Which of 11 films with (010) faces has an ionisation energy of 6.151 eV, within 0.080 eV? We calculate the ionisation energy with PBEsol in VASP, one candidate at a time. For each candidate, the mean nearest-neighbour distance is known from earlier calculations, as shown in the table.

\begin{tabular}{lrrr}
\hline
candidate & crystal structure & film & mean nearest-neighbour distance (Å) \\
\hline
ZnCdHgTe3(010) & Imm2 & 4.5 Å & 2.662 \\
Al2In3As3P2(010) & Cm & 8.3 Å & 2.436 \\
GeTe2O6(010) & P2\_1/c & 10.3 Å & 1.896 \\
Sc2S3(010) & C2/m & 5.5 Å & 2.462 \\
HfWN2O2(010) & Pc & 10.1 Å & 1.921 \\
Ga5As3P2(010) & Cm & 7.9 Å & 2.374 \\
KIO3(010) & P2\_1/m & 12.7 Å & 1.978 \\
NaBiS2(010) & Fdd2 & 8.7 Å & 2.671 \\
V2O5(010) & Pmmn & 11.5 Å & 1.696 \\
ZnSiN2(010) & Pna2\_1 & 9.4 Å & 1.777 \\
ZnBi(010) & Pbca & 7.9 Å & 2.704 \\
\hline
\end{tabular}

We pick candidates with one trend in mind. In earlier results for films with (010) faces, a larger mean nearest-neighbour distance mostly came with a lower ionisation energy.

We start with Ga5As3P2(010). Its ionisation energy is 5.109 eV. That is too low, so the next candidate should have a smaller mean nearest-neighbour distance: HfWN2O2(010), with 1.921 Å. It gives 7.225 eV. Too high. Next is KIO3(010), whose mean nearest-neighbour distance is larger, at 1.978 Å. Its result is 6.184 eV. This is within the tolerance, so this crystal is the one we were looking for.